At which strain along [001] under uniaxial stress does RuB2 (Pmmn) attain a maximum zone-centre phonon frequency without LO shift of 822.96 cm⁻¹, to within 1.00 cm⁻¹? This was determined from PBEsol calculations performed with the unnamed plane-wave code. Calculations are available only at the following settings: -1, 0, +1 and +2 %.

We began at 0 %, which yields 831.98 cm⁻¹.

As the result lies above the target and a single run does not indicate which way to proceed, we tried +1 %, which gives 840.62 cm⁻¹.

The straight line through the last two points meets the target at roughly −1.0 %. We therefore ran −1 %, the nearest available setting, and obtained 822.82 cm⁻¹.

This agrees with the target of 822.96 cm⁻¹ within the tolerance, and the search ends after three runs.